## Search over strain along [1-100] under uniaxial stress for a target transverse strain of AlP (wurtzite)

Calculations with GFN1-xTB, performed in tblite 0.8.0, were used to establish at which strain along [1-100] under uniaxial stress the transverse strain of AlP (wurtzite) came to -0.486 % within a tolerance of 0.050 %. Runs were possible only at the following settings: -2, -1, +1 and +2 %.

The initial setting was -2 %, for which 0.524 % was obtained. The current value was too high, and because a crystal that is stretched in one direction usually shrinks across it, the search turned to the side this implied. At +1 % the result was -0.251 %. A straight line through the last two results reached the target at about +1.9 %. The nearest available setting was +2 %, which gave -0.484 %. As this was within the tolerance, the search stopped at that point.